Question for this entry: at which pressure does the minimum direct gap of ScZnInO4 (R3m) come to 1.916 eV (within 0.009 eV)? I answer it with PBEsol runs in Quantum ESPRESSO 7.5. Runs are possible at 0, 2, 4 and 8 GPa and at no other setting.

I started at 2 GPa and got 1.869 eV. That is too low, and one run does not tell me which way to go, so I made a second run at 8 GPa. It gives 1.995 eV. The last two runs, joined by a straight line, point to about 4.2 GPa. The closest I can take is 4 GPa, which gives 1.913 eV. Good enough: the result is within tolerance, and I made three runs in total.